Using SevenNet-l3i5+D3(BJ) in SevenNet, I searched for the biaxial strain in the (0001) plane at which WSe2 (P6_3/mmc) has an in-plane stress of -1.57 GPa, to within 0.20 GPa. The available runs cover -1, -0.5, +0.5 and +1 % and nothing in between.

Starting at -1 %, I obtain -2.23 GPa. At this point the value was too low, and it is known that more stretching needs more tensile stress. Following that, I tried -0.5 %, which gave -1.11 GPa. No available setting hits the target of -1.57 GPa within the tolerance. It lies between the results of -1 % and -0.5 %, which are next to each other. Of these two, -0.5 % comes closest, giving -1.11 GPa. By a straight line between them, the target would be reached at about -0.71 %.